This search looks for the biaxial strain in the (001) plane that brings the minimum direct gap of AlGa2As2P (C2) to 1.087 eV within 0.020 eV, using VASP 6.6.1 with PBEsol. The set of settings that can be run is fixed to 0, +0.75, +1.5 and +2.25 %.

Our first setting is 0 %, which gives 1.224 eV. With the first run at the end of the range already too high, every remaining candidate lies on one side. The workflow picks +0.75 % and obtains 1.133 eV. Still short of the target after a step in the right direction. At +2.25 %, further along, the value is 0.939 eV. The results at +0.75 % and +2.25 % lie on either side of the target. A run at +1.5 %, between them, gives 1.036 eV. No available setting meets the target. Neighbouring settings +0.75 % and +1.5 % bracket 1.087 eV, yet both results fall outside the tolerance. Of the two, +0.75 % comes closest at 1.133 eV, and linear interpolation puts the target near +1.11 %.